Goal of this workflow: among 16 crystals that contain magnesium, find one whose density is within 0.10 g/cm³ of 3.78 g/cm³. The candidates are calculated one at a time in SIESTA at the PBE level.

To guide the choice, here is the known mean atomic mass of each candidate.

\begin{tabular}{lr}
\hline
candidate & mean atomic mass (u) \\
\hline
MgZnO2 (P4/mmm) & 30 \\
MgCd2HgTe4 (Cm) & 120 \\
MgZn2O3 (Cmc2\_1) & 34 \\
MgTiO3 (I4/mcm) & 24 \\
MgHfO3 (C2/m) & 50 \\
Mg2SeS (P4/nmm) & 40 \\
MgSnO3 (R32) & 38 \\
MgHgTe2 (P3m1) & 120 \\
CaLi2MgP2O8 (P-3) & 19 \\
Mg2ZrSnO6 (Fm-3m) & 35 \\
Mg3ScAg4 (Im-3m) & 69 \\
MgZnO2 (F-43m) & 30 \\
MgZnSe2 (P3m1) & 62 \\
MgGaTe2I (P2/m) & 95 \\
Mg10InPb (P-62m) & 47 \\
LiMg2Ge (F-43m) & 32 \\
\hline
\end{tabular}

The search draws on a trend seen in earlier results for crystals that contain magnesium: a higher mean atomic mass mostly comes with a higher density. Our first calculation is for MgCd2HgTe4, with a result of 5.62 g/cm³. Too high, so we pick a candidate with a lower mean atomic mass. Mg3ScAg4 has 69 u and gives 5.92 g/cm³. The result for Mg3ScAg4 moved away from the target, against the rule of thumb, so mean atomic mass is clearly not the only thing that matters. We need to come down, so we try MgTiO3, whose mean atomic mass of 24 u is lower. The calculation gives 3.73 g/cm³. This crystal meets the target within the tolerance. The search took three runs in total.